This example shows how to search 10 crystals that contain palladium for a shear modulus of 47.8 GPa, to within 2.0 GPa, by calculating the shear modulus of one candidate at a time with MACE-MPA-0 in MACE 0.3.16.

The table below lists the volume per atom of each candidate, taken from earlier calculations.

| candidate | volume per atom (Å³) |
|---|---|
| AgPd2Sn (Pmm2) | 17.355 |
| CoCu2Pd3Sn6 (P-3m1) | 19.663 |
| Sr2Pd4SbAs2P (P4mm) | 20.686 |
| PdPtBiSb (P3m1) | 22.391 |
| V2FeCoNi6Pd6 (I-42m) | 13.055 |
| Ni3Pd (C2/m) | 12.124 |
| PdIrSi2 (Pmc2_1) | 14.704 |
| Ti7PdSi8 (Pm) | 14.741 |
| Ti4Ni3PdSi4 (Pm) | 13.679 |
| Pd4SeS7 (R3) | 17.808 |

A helpful pattern from earlier results on crystals that contain palladium is that a larger volume per atom usually comes with a lower shear modulus. We follow it when choosing. The first candidate is Ni3Pd. Its shear modulus comes out as 81.3 GPa. Since the value is too high, we look for a larger volume per atom. AgPd2Sn has 17.355 Å³, and its result is 22.1 GPa. The last two results define a straight line that reaches the target at a volume per atom of about 15.084 Å³. Ti7PdSi8, with 14.741 Å³, is the closest of the remaining crystals, and it gives 65.5 GPa. Let us take stock after three runs. The results and the rule we followed both point to volume per atom between 14.741 Å³ and 17.355 Å³ for the crystal we are looking for. Unfortunately, no untried candidate lies in that window, and so we stop. For the record, Ti7PdSi8 came closest, with 65.5 GPa.